# Selecting among crystals of three elements by effective hole mass

Among 12 crystals of three elements, the one with an effective hole mass of 1.285 mₑ, within 0.080 mₑ, was sought by calculating one candidate after another with PBE in VASP. Each structure entered these calculations after a prior relaxation with PBEsol. The following table gathers the band gap of the candidates, taken from earlier calculations.

| candidate | structure | band gap (eV) |
|---|---|---|
| Si2N2O | Cmc2_1 | 5.043 |
| Ba2SnO4 | Pnma | 2.941 |
| ZrGeO4 | R-3m | 1.774 |
| YNbO4 | P-4m2 | 1.702 |
| ScBN2 | R3m | 2.538 |
| Si3GeO8 | Cmmm | 3.937 |
| ScInN2 | R-3m | 1.891 |
| TiNiSi | half-Heusler | 0.765 |
| NaInS2 | Pna2_1 | 2.187 |
| Zn8SeS7 | P3m1 | 1.680 |
| Sc5InN6 | C2/m | 0.634 |
| GaInSe2 | Pmn2_1 | 0.677 |

For crystals of three elements, previous results indicate that the effective hole mass is mostly larger when the band gap is larger, and the search made use of this.

The first calculation, for ScInN2, gives an effective hole mass of 0.412 mₑ.

To raise the value, the search moves to a larger band gap and takes Si3GeO8 (3.937 eV), which gives 1.259 mₑ.

This is the crystal the search was looking for, so no further candidates were examined.